How the biaxial strain in the (010) plane controls the strain normal to the plane of NaLiIr2O4 (P2/m)

Using SIESTA 5.4.2 and PBE, we look for the biaxial strain in the (010) plane at which the calculated strain normal to the plane of NaLiIr2O4 (P2/m) equals 1.458 %, allowing a deviation of 0.100 %. For this task, the runs have been set up at -2.4, -1.2, +1.2 and +2.4 % and at no other settings.

At -1.2 %, where we start, the calculation gives 0.749 %.

Our current result is too low, and we know that a crystal that is stretched in a plane usually gets thinner across it. This tells us which side of the range to search, and the next run, with -2.4 %, gives 1.441 %. This meets the target of 1.458 % within the tolerance, and the search is complete.